**Li2ZrO3 (C2/c): setting the in-plane stress by biaxial strain in the (001) plane**

At what biaxial strain in the (001) plane does the in-plane stress of Li2ZrO3 (C2/c) reach -3.8 GPa, within 0.7 GPa? Calculations with MACE-MPA-0+D3(BJ) in MACE 0.3.16 answer this. We may pick from -3, -1.5, +1.5 and +3 %. No other setting can be run.

The search begins at -3 %, with a result of -8.3 GPa.

Our value is too low. Because more stretching needs more tensile stress, the search moves toward -1.5 %. That run gives -3.8 GPa. Close enough. The target of -3.8 GPa is reached, and the search ends after two runs.